Calculations with PET-OMat-S in UPET 0.3.1 serve to establish the biaxial strain in the (001) plane at which ZrHf3Si4 (Pm) attains an in-plane stress of -5.2 GPa, within 0.7 GPa. The available runs are restricted to the settings -2.4, -1.2, +1.2 and +2.4 %.

At +2.4 %, the first run yields 5.9 GPa. As the current value is too high and more stretching needs more tensile stress, the search moves to -1.2 %. The result there is -3.3 GPa. A linear estimate from the last two runs places the target near -1.9 %. The closest setting available, -2.4 %, yields -6.7 GPa. No setting meets the tolerance. The target of -5.2 GPa lies between the results for the neighbouring settings -2.4 % and -1.2 %, but neither is close enough. The nearer of the two is -2.4 %, with -6.7 GPa. Linear interpolation between the two results reaches the target at about -1.9 %.